For NaAgHgO2 (I4mm), the lattice parameter a depends on the pressure. The aim is to find the setting that gives 3.25 Å within a tolerance of 0.01 Å, and PBEsol calculations in VASP are used for this. It is assumed that runs are possible at 0, 2.5, 5 and 7.5 GPa and at no other settings.

A starting value of 3.37 Å is obtained at 0 GPa. It is known that pressure usually shortens the lattice parameters. With the current value too high, the setting is therefore moved to 5 GPa, and 3.29 Å is obtained. From a linear estimate based on the last two results, the target should be reached near 7.5 GPa. The run is therefore made at 7.5 GPa, the closest setting available, and 3.26 Å is obtained. This is within the tolerance, and the search is ended.